Finding a chosen formation energy among crystals that contain magnesium

The target is a formation energy of -1.933 eV/atom, within 0.100 eV/atom. There are 16 crystals that contain magnesium to choose from. Candidates are calculated one by one, using PBEsol in VASP.

Each candidate's mean nearest-neighbour distance comes from an earlier calculation. The table gathers these values.

```
candidate          mean nearest-neighbour distance (Å)
Mg4ZrSiO8 (C2/m)                                 1.901
MgMn3Te4 (P-4m2)                                 2.678
MgVPO6 (Cm)                                      1.654
Mg2CdSe2S (Imm2)                                 2.500
Mg3Mn2CdO6 (Cm)                                  2.005
Mg2SiSnO6 (R3)                                   1.878
MgZnSn2As4 (Aem2)                                2.501
BaMgFeH6 (F-43m)                                 1.809
Mg2CrSO8 (Amm2)                                  1.638
MgTa2O6 (Cmmm)                                   1.950
Mg4ZnCdO6 (C2/m)                                 2.077
Mg2ZnCdO4 (C2)                                   2.106
Mg5Se2S3 (R3m)                                   2.475
Mg2HfTiO6 (R3)                                   1.966
MgZnAsCl (P3m1)                                  2.436
Mg2TaFeO6 (Fm-3m)                                2.013
```

Earlier results cover crystals that contain magnesium. In them, the formation energy is mostly higher where the mean nearest-neighbour distance is larger. This helps decide which candidate to try. Start with MgZnAsCl. The calculation gives -0.483 eV/atom. The value is too high. The next crystal, Mg2HfTiO6, has a smaller mean nearest-neighbour distance: 1.966 Å. It gives -3.179 eV/atom. A straight line through the last two results puts the target at a mean nearest-neighbour distance of about 2.183 Å. Among the crystals left, Mg2ZnCdO4 comes nearest, at 2.106 Å. It gives -1.980 eV/atom. The search ends here. This crystal is the one sought.